# Tuning the band gap of ZrS2 (CdI2 type) by number of layers

The aim is to find the number of layers at which the band gap of ZrS2 (CdI2 type) reaches 0.88 eV, within 0.01 eV. This is determined from LDA (VWN) calculations in FLEUR MaX-R8.1. Before the present calculations, each structure was relaxed with PBE+D3(BJ). The available settings are limited to 1, 2, 3 and 4 layers.

The search begins at 4 layers, which gives 0.78 eV. Starting from an extreme setting gave a value that is too low. That leaves settings on one side only, and the next run, with 3 layers, gives 0.84 eV. The change was in the right direction but too small. A run further on, at 1 layer, gives 0.98 eV. Runs at 1 layer and 3 layers lie on either side of the target, so 2 layers is tried in between, giving 0.88 eV. This is within the tolerance, and the search ends here.

Runs described in this section are collected below in the order they were carried out.

```
layers,band gap (eV)
4,0.78
3,0.84
1,0.98
2,0.88
```